**A survey of crystals that contain silicon for a chosen minimum direct gap**

Out of 10 crystals that contain silicon, we look for a crystal whose minimum direct gap comes to 9.5 eV, allowing 0.3 eV. Its minimum direct gap is computed candidate by candidate with G0W0@PBE in VASP 6.6.1. The structures used here were not relaxed with the same method but had been relaxed beforehand with PBE.

For each candidate, the mean atomic mass is known in advance, as shown in the following table.

| candidate | mean atomic mass (u) |
|---|---|
| SiO2 (P3_121) | 20.03 |
| SiSnC2 (P-4m2) | 42.70 |
| SiGeO4 (P-42_1m) | 27.45 |
| Si3Ge2 (C2/m) | 45.90 |
| SiO2 (I4_1/amd) | 20.03 |
| Rb2SiF6 (Fm-3m) | 34.78 |
| SiO2 (P4_2/mnm) | 20.03 |
| Si3SnC4 (P3m1) | 31.38 |
| SiGe3O8 (Immm) | 31.16 |
| Si3SnO8 (P2/m) | 27.58 |

Among crystals that contain silicon, a higher mean atomic mass has mostly gone together with a smaller minimum direct gap in earlier results, and the search uses this to decide which candidate to try. The search begins with Si3SnO8, which yields 5.0 eV. Being below the target, the result points toward a lower mean atomic mass, so we calculate SiO2 (I4_1/amd) (20.03 u) and find 9.4 eV. This is within the tolerance around the target of 9.5 eV, so the crystal sought has been found.